**Finding the biaxial strain in the (100) plane that gives Ca2SiO4 (I4/mmm) a wanted volume per atom**

At which biaxial strain in the (100) plane does the volume per atom of Ca2SiO4 (I4/mmm) reach 10.389 Å³, within 0.020 Å³? We answer this with PBEsol calculations in the unnamed plane-wave code. The choice is limited to -1, 0, +1 and +2 %, the only settings at which runs can be made.

The first run, at 0 %, gives 10.513 Å³. So far the result is too high. We know that stretching a crystal usually gives it more volume, so we move to -1 % and get 10.380 Å³.

This is within the tolerance, so the search stops here. For exactly 10.389 Å³, interpolation between the runs gives about -0.93 %.